Crystals of space group P6_3mc: finding a crystal by its band gap

Task: pick out, from 11 crystals of space group P6_3mc, one with a band gap of 0.6 eV (within 0.1 eV). The band gap comes from r2SCAN runs in VASP, one crystal per run. The structures were relaxed beforehand with PBEsol. We start from the mean atomic mass, which is known for all candidates:

| candidate | mean atomic mass (u) |
|---|---|
| SiGeO4 | 27.45 |
| In5C3N | 69.35 |
| Zn2CdO3 | 48.53 |
| MgSn4O5 | 57.91 |
| CeCuSn | 107.46 |
| Al5C3N | 20.55 |
| Ga5C3N | 44.30 |
| SiSnC2 | 42.70 |
| WC | 97.93 |
| CeHgSn | 153.14 |
| SiGe6O8 | 39.46 |

Earlier work on crystals of space group P6_3mc helps here. In those crystals, the band gap mostly falls as the mean atomic mass rises. So we pick candidates accordingly. First up is SiSnC2, with a result of 1.9 eV. Too high. The next candidate should have a higher mean atomic mass. We take In5C3N (69.35 u), which gives 0.0 eV. The last two results, joined by a straight line, point to a mean atomic mass of roughly 60.93 u. Next: MgSn4O5 (57.91 u), result 0.4 eV. A straight line through the last two results puts the target at a mean atomic mass of about 52.19 u. Of the candidates left, Zn2CdO3 comes nearest, at 48.53 u, and it gave 0.5 eV. That matches 0.6 eV. The search ends after four runs.